## Screening crystals that contain hydrogen for a given minimum direct gap

This section searches 10 crystals that contain hydrogen for a minimum direct gap of 4.8 eV within 0.1 eV, calculating one candidate after another with PBE in CP2K. The mean atomic mass of each candidate, known beforehand, is given in the table.

| candidate | mean atomic mass (u) |
|---|---|
| Na3VH6O7 (R3) | 14.00 |
| Na3NbH6O7 (R3) | 16.47 |
| LiSrH3 (cubic perovskite) | 19.52 |
| Ca2FeH6 (Fm-3m) | 15.78 |
| LiAgH2 (Pmn2_1) | 29.21 |
| Na3TaH6O7 (R3) | 21.64 |
| NbBiH2O6 (R-3) | 39.99 |
| BaTiTe2H2 (Pmm2) | 73.74 |
| Na3PH6O7 (R3) | 12.82 |
| Li6HS2Cl (C2) | 14.22 |

Rule from earlier results, limited to crystals that contain hydrogen: a higher mean atomic mass mostly goes with a smaller minimum direct gap. This rule guides the choice. The first run, on BaTiTe2H2, yields 0.3 eV. Since the value lies below the target, Na3TaH6O7 is chosen for its lower mean atomic mass of 21.64 u. It yields 4.6 eV. A straight line through the last two results puts the target at a mean atomic mass of about 19.22 u. Of the crystals left, LiSrH3 comes nearest, with 19.52 u, and gives 3.1 eV. For LiSrH3 the value departs from the target against the expected trend. Factors other than the mean atomic mass evidently contribute, and the search proceeds. Since the value lies below the target, Na3PH6O7 is chosen for its lower mean atomic mass of 12.82 u. It yields 4.7 eV. This crystal is the one sought, and the search ends after four runs.